**A wanted Fermi velocity among crystals of space group P4mm that contain ruthenium**

For 8 crystals of space group P4mm that contain ruthenium, a Fermi velocity of 2.5 ×10⁵ m/s is sought, within 0.1 ×10⁵ m/s. One candidate at a time is calculated, using r2SCAN in GPAW. The mean nearest-neighbour distance of each candidate is known from earlier calculations. The values are listed below.

```
candidate	mean nearest-neighbour distance (Å)
TaAlNiRu	2.585
TiTaAlRu	2.702
NbAlNiRu	2.577
TiAlNiRu	2.568
TiTaCuRu	2.647
TiTaCoRu	2.646
NbAlRhRu	2.619
TaAlRhRu	2.624
```

Among crystals of space group P4mm that contain ruthenium, a larger mean nearest-neighbour distance has mostly been found together with a lower Fermi velocity. The choice of candidates is guided by this.

1. The first candidate is TaAlRhRu. Its Fermi velocity comes out as 4.5 ×10⁵ m/s.
2. The result is too high. A larger mean nearest-neighbour distance is therefore sought. TiTaAlRu is chosen (2.702 Å), and it gives 2.6 ×10⁵ m/s.

The target of 2.5 ×10⁵ m/s is met by this crystal. The search stops here.